The question is which biaxial strain in the (010) plane brings the volume per atom of ScAl2GaN4 (Cm) to 12.15 Å³, within 0.02 Å³. Calculations with PBE in ABINIT answer it. The available settings are 0, +0.8, +1.6 and +2.4 %. No others can be run.

The first run, at 0 %, gives 11.90 Å³.

So far the result is too low. Since stretching a crystal usually gives it more volume, the next setting is +1.6 %. It gave 12.15 Å³. The result lies within the tolerance. No further runs are needed.